Al2AsP (P-4m2): finding the shear strain between [100] and [001] that gives a chosen mean nearest-neighbour distance

At what shear strain between [100] and [001] does the mean nearest-neighbour distance of Al2AsP (P-4m2) reach 2.3873 Å, within 0.0008 Å? Calculations with GFN1-xTB in tblite 0.8.0 answer this question. The settings open to calculation are 0, +1.8, +3.6 and +5.4 %.

A first calculation at 0 % gives 2.3921 Å. The opening run sat at one end of the range of settings. Its value is too high. This leaves only the settings on one side. The search continues with +1.8 %, which yields 2.3868 Å. This meets the target of 2.3873 Å within the tolerance. The search stops after two runs.